I have 9 crystals that contain molybdenum to choose from, and I want one with a volume per atom of 13.79 Å³ within 0.30 Å³. I compute the volume per atom for one candidate at a time, with PBE in VASP. The candidates are listed below with their known values of mean atomic mass.

| candidate | mean atomic mass (u) |
|---|---|
| BaMo2 (F-43m) | 109.74 |
| Au2Mo (I4/mmm) | 163.30 |
| Mo2Si5 (P6/mmm) | 47.48 |
| MoH3 (R-3c) | 24.74 |
| MoSe2 (fluorite) | 84.63 |
| CuMo3 (Fm-3m) | 87.85 |
| LiMo3 (Cu3Au type) | 73.70 |
| IrMo2 (cubic Laves) | 128.04 |
| Cd3Mo (P6_3/mmc) | 108.30 |

Earlier results for crystals that contain molybdenum show that those with a higher mean atomic mass mostly have a larger volume per atom, and I used this to guide my choice.

First I calculated CuMo3, and the volume per atom is 15.02 Å³. The value is above the target. I therefore chose LiMo3, with its lower mean atomic mass of 73.70 u, and got 14.85 Å³. Since the result is too high, I moved to Mo2Si5, whose mean atomic mass is lower at 47.48 u. The result is 13.97 Å³. This crystal is the one that matches the target of 13.79 Å³, so the search is complete.